# Which biaxial strain in the (001) plane gives AlBN2 (P-4m2) the density we want

This search looks for the biaxial strain in the (001) plane that gives AlBN2 (P-4m2) a density of 3.564 g/cm³, within 0.009 g/cm³. All runs use LDA in VASP. Runs can only be done at the following settings: -3.6, -2.4, -1.2 and 0 %.

At 0 %, the first calculation gives 3.451 g/cm³. We know that stretching a crystal usually lowers its density. With the current value too low, that points toward -1.2 %, which comes out at 3.508 g/cm³. A linear estimate based on the last two runs lands at about -2.4 %. The run at the nearest setting, -2.4 %, gives 3.567 g/cm³. This falls inside the tolerance, so the search is finished.